We searched for the strain along [010] under uniaxial stress that brought the transverse strain of B2PN (Cm) to -0.278 %, within 0.030 %, using LDA calculations performed with SIESTA 5.4.2. The grid of settings comprised -1.5, -0.75, +0.75 and +1.5 % only.

A first calculation was made at +0.75 % and gave -0.130 %.

The value obtained so far was too high. Since a crystal that is stretched in one direction usually shrinks across it, the next run used +1.5 %, which gave -0.258 %.

The result met the target of -0.278 % within the tolerance, so no further runs were made.